For AlN (wurtzite), we search for the biaxial strain in the (0001) plane that gives a minimum direct gap of 4.113 eV within 0.020 eV, calculating each setting with PBE+D4 in VASP. Keep in mind that calculations are available only at -1, -0.5, 0, +0.5 and +1 %, so the answer has to be one of these settings.

At 0 %, the first calculation yields 4.254 eV. Too high. To learn which direction helps, we make a second run at −0.5 % and obtain 4.358 eV. Fitting a straight line to the last two results suggests +0.68 %. Rounding to the nearest available setting, we run +0.5 % and get 4.150 eV. Since the last step helped but did not reach the target, we push on to +1 % and get 4.046 eV. Between +0.5 % and +1 % there is no further setting to try, and neither of them is within the tolerance of the target, which lies between their results. The best we can report is +0.5 %, giving 4.150 eV. If we draw a straight line between the two results, it crosses 4.113 eV near +0.68 %.